The target is an effective electron mass of 0.44 mₑ, with a tolerance of 0.01 mₑ. There are 13 crystals that contain gallium to choose from. We calculate them one at a time, with r2SCAN in the unnamed plane-wave code. The next table shows one known value per candidate. It is the band gap, taken from earlier calculations.

| candidate | structure | band gap (eV) |
|---|---|---|
| GaIn2As2P | I-4m2 | 0.5 |
| Al2Ga2Sb3P | Cmm2 | 0.5 |
| Ga2BP3 | Cmc2_1 | 1.4 |
| Al2GaCd3Sb3Te3 | Cm | 1.0 |
| Al5Ga6InSb9As3 | Cm | 0.6 |
| YMgGaSnN4 | Pm | 1.2 |
| SrAlGaSe4 | P4/nbm | 2.3 |
| Ga3In2P5 | R3m | 1.2 |
| GaCuSeS | Cc | 0.9 |
| GaInBN3 | P3m1 | 1.2 |
| Y2GaInO6 | P-6m2 | 2.9 |
| Gd3GaO6 | R3 | 4.3 |
| GaCuSiO4 | Cc | 0.9 |

The band gap is a good guide here. For crystals that contain gallium, earlier results show that a larger band gap mostly means a larger effective electron mass. We choose candidates with this in mind.

1. Let us begin with Y2GaInO6. Its effective electron mass is 0.41 mₑ.
2. The value lies below the target. The next candidate should have a larger band gap. Gd3GaO6 has 4.3 eV, and it gives 0.44 mₑ.

This crystal is the one we wanted. The search ends after two runs.